Task: among 12 crystals that contain manganese, find one with a density of 3.027 g/cm³, within 0.200 g/cm³. I compute one candidate at a time, using PBE in the unnamed code.

The table gives the known mean atomic mass of every candidate.

| candidate | structure | mean atomic mass (u) |
|---|---|---|
| ZrMnN2 | P4/mmm | 43.5 |
| MnSiO | Immm | 33.0 |
| MnO | I4/mmm | 35.5 |
| TaMn2F2 | I4/mmm | 65.8 |
| MnAs | WC type | 64.9 |
| MnF2 | P-3m1 | 31.0 |
| Na2MnAlC6N6 | Fm-3m | 17.8 |
| TaMn2N3 | P6/mmm | 55.5 |
| LaMn3 | Cu3Au type | 75.9 |
| MnSi3 | Cu3Au type | 34.8 |
| MnSb | P4/mmm | 88.3 |
| Mn2Al2Cu | P-6m2 | 45.5 |

My choice follows earlier results for crystals that contain manganese, in which the density is mostly higher where the mean atomic mass is higher.

MnSi3 comes first. It gives 4.264 g/cm³. Too high. Moving to a lower mean atomic mass, the next choice is MnF2 (31.0 u), which yields 3.119 g/cm³. That is the crystal sought. I needed two runs to find it.